### Finding the biaxial strain in the (100) plane that gives Ti3NbO8 (P2/m) a target in-plane stress

Using the unnamed code with rVV10, we search for the biaxial strain in the (100) plane at which Ti3NbO8 (P2/m) has an in-plane stress of 8.31 GPa, to within 0.80 GPa. Runs can be done at -3, -1.5, +1.5 and +3 %, but not at any setting in between or beyond.

The search begins at -3 %, with a result of -8.14 GPa. So far the value is too low. Since more stretching needs more tensile stress, the next setting to try is +1.5 %, which gives 3.86 GPa.

From a straight line through the two latest results, the target should be reached at about +3.2 %. Running at +3 %, the nearest option, gives 7.92 GPa. That meets the target of 8.31 GPa. The search is complete after three runs.